**Setting the volume per atom of Si3GeO8 (P2/m) by way of the share of Si replaced by Sn**

At which share of Si replaced by Sn does the volume per atom of Si3GeO8 (P2/m) reach 11.302 Å³, within 0.100 Å³? Calculations with rigid-ion Morse in LAMMPS should answer this. The choice is limited to 0, 33.3, 66.7 and 100 %. Settings in between can't be run.

The search begins at 0 %, with a result of 8.605 Å³.
Too low on the first run, at the edge of the range. Only one direction is left to search. With 33.3 %, the result is 9.449 Å³.
Closer, but not there yet. We continue to 100 % and get 11.296 Å³.
This meets the target, and we stop.